Our target is a band gap of 0.60 eV, within 0.10 eV, among 9 crystals that contain nitrogen. The band gap is calculated one crystal at a time with PBE+D3(BJ) in GPAW. The geometries come from an earlier relaxation with PBE.

Here are the candidates with their known mean atomic mass:

```
candidate    structure  mean atomic mass (u)
In6SbAsP2N2       P3m1                  81.3
Ga2AsN            P3m1                  57.1
Al2AsN            P3m1                  35.7
Al2Ga5InN8          Cm                  39.3
Al2Ga3InN6          Cm                  38.5
In2AsN            P3m1                  79.6
AlGaN2O8            C2                  21.1
AlGa5In2N8        P3m1                  44.8
SiGe3N4O2           P1                  33.4
```

Among crystals that contain nitrogen, a higher mean atomic mass mostly goes with a smaller band gap, according to earlier results. That helps us pick the next candidate.

Starting with Al2Ga3InN6, we get 1.66 eV. The value is too high. Going to a higher mean atomic mass, the next candidate is Ga2AsN at 57.1 u, giving 0.00 eV. A linear estimate from the last two results points to a mean atomic mass of roughly 50.4 u. The closest remaining candidate is AlGa5In2N8, at 44.8 u, which gives 0.54 eV. This is the crystal we were looking for, found after three runs.